### Tuning the in-plane stress of Cs2LiVO4 (Cmc2_1) by biaxial strain in the (001) plane

For Cs2LiVO4 (Cmc2_1), we seek the biaxial strain in the (001) plane at which the in-plane stress equals 0.6 GPa within 0.1 GPa, using PBEsol calculations in VASP. For reference, the available settings are -2, -1, +1 and +2 %, and no others.

A first run is made at -1 %. The result is -0.7 GPa. The value so far is too low. Since more stretching needs more tensile stress, the next run moves to +2 %, which gives 1.3 GPa. A linear estimate based on the two most recent runs points to about +0.9 %. Running at the nearest setting, +1 %, gives 0.7 GPa. This lies within the tolerance, so the search ends after three runs.